Band gap across crystals that contain germanium: searching for a target value

To find which of 11 crystals that contain germanium has a band gap of 1.1 eV within 0.1 eV, I calculated the band gap for one candidate at a time with PBEsol+D3(BJ) in SIESTA. From earlier calculations we already know the mean nearest-neighbour distance of each candidate:

```
candidate         mean nearest-neighbour distance (Å)
MgGeO3 (R-3)                                    1.910
Si3GeO8 (Cmmm)                                  1.784
GeSiC2 (P3m1)                                   1.909
MgZnGe2As4 (I-4)                                2.453
GeSnO4 (Cmmm)                                   1.938
GeO2 (rutile)                                   1.898
SiGe2PbN4O2 (P1)                                1.785
MgGeAs2 (I-42d)                                 2.476
CdGeO3 (R-3)                                    1.965
GeSn3O8 (Immm)                                  1.982
GeSnO4 (I4_1md)                                 1.926
```

Earlier results for crystals that contain germanium show that those with a larger mean nearest-neighbour distance mostly have a smaller band gap. That is a useful guide when choosing the next candidate. The calculation for SiGe2PbN4O2, the first candidate, gives 1.5 eV. The result is above the target, so I moved to a crystal with a larger mean nearest-neighbour distance, namely GeO2 (1.898 Å). That gives 1.1 eV. So this crystal is the one, found after two runs.